The volume per atom of AlBP2 (P-4m2) was to be brought to 15.84 Å³, within 0.02 Å³, by choice of the strain along [100] under uniaxial stress. The runs used PET-OMAD-S in UPET. Runs were possible only at the following settings: -2, -1, 0, +1 and +2 %.

The search began at 0 %, which gave 15.67 Å³. Because stretching a crystal usually gives it more volume and the value so far was too low, the setting +2 % was tried next. It gave 15.85 Å³. The result fell within the tolerance, and no further runs were needed. Interpolating between the runs gave about +1.89 % for exactly 15.84 Å³.